**Searching crystals that contain carbon for a given mean nearest-neighbour distance**

Calculations with PBE in VASP 6.6.1, done one candidate at a time, were used to find which of 10 crystals that contain carbon has a mean nearest-neighbour distance of 2.0712 Å, within 0.0300 Å. The mean atomic mass of each candidate is already known:

```
candidate	mean atomic mass (u)
Hf3TaC4 (R-3m)	95.6
Ti4AlCN4 (R3m)	28.6
KAuC2N2 (R-3)	48.0
LaMn2Ge2C (P4/mmm)	67.7
Hf2CN (Cm)	95.7
ZrHf4C4N (R3m)	86.7
Ti6CN5 (P-3m1)	30.8
KB2C6 (Amm2)	14.8
Hf4AlCdC2 (P-6m2)	109.7
HfVMoC2 (R3m)	69.9
```

In crystals that contain carbon, the mean atomic mass and mean nearest-neighbour distance have mostly moved together in earlier results: a higher mean atomic mass, a larger mean nearest-neighbour distance. That is used to pick the next candidate.

1. I started with Ti6CN5. Result: 2.1252 Å.
2. The result is too high. Ti4AlCN4, whose mean atomic mass is 28.6 u and so lower, gives 2.1109 Å.
3. Since the value is too high, a lower mean atomic mass is needed. KB2C6, with 14.8 u, gives 1.6374 Å.

Result after three runs: no hit. Based on the values so far and the search rule, the crystal being sought should have a mean atomic mass between 14.8 u and 28.6 u, but none of the untried candidates falls in that range. Closest was Ti4AlCN4 at 2.1109 Å.